### Pressure as a control parameter for the lattice parameter c of Fe7Co4Ni3 (P4/mmm)

Calculations at the PET-OMat-S level with UPET were used to find the pressure for which the lattice parameter c of Fe7Co4Ni3 (P4/mmm) equals 17.969 Å to within 0.040 Å. The search is limited to the values 0, 4, 8 and 16 GPa, at which calculations can be performed.

The first calculation, performed at 0 GPa, yielded 18.691 Å. The value obtained so far was too high. Since pressure usually shortens the lattice parameters, the search moved to 4 GPa, which gave 18.487 Å. A straight line through the last two runs reaches the target at about 14.2 GPa. The nearest available setting, 16 GPa, gave 17.956 Å. Agreement within the tolerance was thereby reached after three runs, and the search was ended.